The target is a minimum direct gap of 1.141 eV ± 0.005 eV for Zn2SeS (P-4m2). The biaxial strain in the (001) plane is varied and each setting is evaluated with rVV10 in VASP. Calculations are available only at the following settings: 0, +0.75, +1.5 and +2.25 %.

The search starts at +2.25 %, giving 1.086 eV. With the first result, obtained at the end of the range, lying below the target, the remaining candidates all lie on one side. +0.75 % follows and yields 1.187 eV.

From a straight line through the last two runs, the target lies at about +1.43 %. The run at +1.5 %, the closest available setting, gives 1.144 eV. The target of 1.141 eV is thus reached within tolerance after three runs.